We search 14 crystals that contain hydrogen for one with a band gap of 5.41 eV, within 0.20 eV, and calculate the band gap with r2SCAN in GPAW for one candidate at a time. Before these calculations, PBEsol relaxes all crystal structures. The following table gives the known mean atomic mass for each candidate.

| candidate | mean atomic mass (u) |
|---|---|
| RbPTeH2O3 (Cm) | 37 |
| KPH2SO3 (Cm) | 19 |
| CsPTeH2O3 (Cm) | 43 |
| HfH2 (I4/mmm) | 60 |
| CdHBrO (P6_3mc) | 52 |
| NaPTeH2O3 (Cm) | 29 |
| MgAgHBr2 (Pmmm) | 59 |
| SrAlGeH (P3m1) | 47 |
| KH (rock salt) | 20 |
| CsTiTlH6 (P3m1) | 43 |
| VPbH8 (Amm2) | 27 |
| YInH6O6 (P-6) | 22 |
| KPTeH2O3 (Cm) | 31 |
| Ca3ReH7 (P6_3/mmc) | 28 |

Among crystals that contain hydrogen, a higher mean atomic mass mostly goes with a smaller band gap, according to earlier results. The search uses this to pick candidates.

Our first calculation, for SrAlGeH, yields a band gap of 0.91 eV. To bring the value up, we take KPH2SO3, a crystal with a lower mean atomic mass of 19 u. The result is 5.34 eV. The result identifies this crystal as the one sought, which completes the search.